Determination of the biaxial strain in the (0001) plane that gives Zn4CdS5 (P3m1) a specified density

Calculations with Stillinger-Weber in LAMMPS are used to find the biaxial strain in the (0001) plane at which the density of Zn4CdS5 (P3m1) comes to 4.33 g/cm³, to within 0.01 g/cm³. Calculations are available only at -2, -1, 0, +1 and +2 %.

Initially, a run is made at 0 %. It returns 4.28 g/cm³. Because stretching a crystal usually lowers its density, a value that is too low points to -2 % as the next setting. This run gives 4.37 g/cm³. A linear estimate from the last two runs places the target at about -1.1 %. The run is made at -1 %, the nearest available setting, and gives 4.33 g/cm³. This lies within the tolerance, and no further runs are required.